Search for a target elastic constant C11 among crystals of four elements

The elastic constant C11 of 10 crystals of four elements is calculated one candidate after another with PET-OMat-S in UPET, until one is within 8 GPa of 202 GPa.

From earlier calculations, the volume per atom of each candidate is known. The values are given in the following table.

| candidate | structure | volume per atom (Å³) |
|---|---|---|
| MnCrInCu | P4mm | 15.95 |
| MgZn2CdS4 | P3m1 | 22.37 |
| Ca2LaFeO6 | R-3 | 13.65 |
| Cd5Hg2TeS6 | R3m | 27.70 |
| Ge5TeSe2S2 | R-3m | 22.46 |
| HfNbRu4Si4 | P4/mmm | 15.33 |
| Hf5NbCN5 | P3m1 | 11.71 |
| In4CdP4S | R3m | 26.44 |
| WMoPb2O8 | I-4 | 15.64 |
| TiCoNiMo | F-43m | 12.96 |

Earlier results for crystals of four elements show that those with a larger volume per atom mostly have a lower elastic constant C11. This was used to guide the choice. The first calculation is for MnCrInCu and gives 116 GPa. The value is below the target, and TiCoNiMo, with a smaller volume per atom of 12.96 Å³, is tried next. It gives 245 GPa. From the last two results, a linear estimate gives roughly 13.96 Å³ for the volume per atom. The candidate left that comes nearest is Ca2LaFeO6 (13.65 Å³). It gives 199 GPa. This is the crystal being searched for, and the search ends after three runs.